The search concerns ZnBeS2 (P-4m2): which strain along [100] under uniaxial stress gives a volume per atom of 15.802 Å³, within 0.010 Å³? It is carried out with LDA in GPAW. Calculations are possible at -3.6, -2.4, -1.2 and 0 % and at no other setting.

A first run at -2.4 % gives 15.902 Å³. The value so far is too high. Since stretching a crystal usually gives it more volume, -3.6 % was run next. It gave 15.800 Å³. The target is reached within the tolerance, and the search is stopped.